# Crystals of space group Imm2 with a chosen minimum optical phonon frequency

Which of these 10 crystals of space group Imm2 has a minimum optical phonon frequency of 81.8 cm⁻¹, within 2.0 cm⁻¹? The minimum optical phonon frequency is calculated with PBEsol in GPAW 26.7.0, one candidate at a time. Earlier calculations already give the volume per atom for every candidate, as listed here.

```json
[
  {"candidate": "In5Sb2As3", "volume per atom (Å³)": 30.4},
  {"candidate": "AlGaInAs3", "volume per atom (Å³)": 24.6},
  {"candidate": "Cd2HgSe2S", "volume per atom (Å³)": 27.2},
  {"candidate": "CdHg2Te2S", "volume per atom (Å³)": 31.1},
  {"candidate": "Al4GaAs5", "volume per atom (Å³)": 23.0},
  {"candidate": "TaNbSb2", "volume per atom (Å³)": 20.6},
  {"candidate": "AlIn2As2P", "volume per atom (Å³)": 25.2},
  {"candidate": "Al2InAsP2", "volume per atom (Å³)": 22.8},
  {"candidate": "ZnCdHgTe3", "volume per atom (Å³)": 32.0},
  {"candidate": "Si5Ge4C", "volume per atom (Å³)": 18.7}
]
```

For crystals of space group Imm2, earlier results point to a simple pattern: the volume per atom and the minimum optical phonon frequency tend to move in opposite directions. A larger volume per atom mostly means a lower minimum optical phonon frequency, and the choice follows from that.

First up is CdHg2Te2S, with a result of 16.1 cm⁻¹.

The value falls short, so the search turns to TaNbSb2, whose volume per atom is smaller at 20.6 Å³. Its result is 105.3 cm⁻¹.

A linear estimate from the last two results points to a volume per atom of about 23.4 Å³. Al4GaAs5, at 23.0 Å³, is the nearest of those left, and its result is 66.2 cm⁻¹.

Drawing a straight line through the two latest results, the target should lie near a volume per atom of 22.0 Å³. The closest remaining candidate is Al2InAsP2 (22.8 Å³), which yields 77.6 cm⁻¹.

Here the search comes to an end. Going by the rule that guided it and the results in hand, the crystal being sought would have a volume per atom between 20.6 Å³ and 22.8 Å³. None of the candidates still untried falls there. For reference, the closest result was 77.6 cm⁻¹, obtained for Al2InAsP2.